The question is which of 10 crystals of space group C2 that contain phosphorus has a shear modulus of 97.62 GPa, to within 3.00 GPa. We answer it with PET-OMAD-S calculations in UPET, one candidate at a time.

We collect the volume per atom of the candidates, taken from earlier calculations, in the following table.

```json
[
  {"candidate": "Cd2Sn2AsP3", "volume per atom (Å³)": 25.74},
  {"candidate": "Al3Ga6In2SbP12", "volume per atom (Å³)": 21.64},
  {"candidate": "Al4GaInAs2P4", "volume per atom (Å³)": 21.94},
  {"candidate": "Cd2Sn2As3P", "volume per atom (Å³)": 27.20},
  {"candidate": "Cd4P6ICl", "volume per atom (Å³)": 22.71},
  {"candidate": "TaNb3P4", "volume per atom (Å³)": 15.54},
  {"candidate": "CdHgAs2P2", "volume per atom (Å³)": 23.35},
  {"candidate": "Al2Ga4As3P3", "volume per atom (Å³)": 21.45},
  {"candidate": "Zn2Si2AsP3", "volume per atom (Å³)": 19.32},
  {"candidate": "Ta4As3P", "volume per atom (Å³)": 16.67}
]
```

We rely on earlier results for crystals of space group C2 that contain phosphorus, in which a larger volume per atom mostly accompanies a lower shear modulus, to select among the candidates.

We start with Cd4P6ICl, whose shear modulus comes out at 23.08 GPa.

Since the result is too low, the next candidate has a smaller volume per atom. For TaNb3P4 (15.54 Å³), we obtain 97.27 GPa.

We reach the target with TaNb3P4, at 97.27 GPa, after two runs in total.